Search over share of Ga replaced by Al for Ga6In2As5N3 (Pm). Goal: formation energy -0.43 eV/atom ± 0.01 eV/atom. Each run uses PBEsol in the unnamed plane-wave code. Runs are available only at 0, 33.3, 66.7, 83.3 and 100 %.

The search begins at 83.3 %, with a result of -0.38 eV/atom.

The result exceeds the target, but one point does not fix the direction. Second run at 100 %: -0.43 eV/atom.

This meets the target of -0.43 eV/atom within tolerance, so no further runs are needed.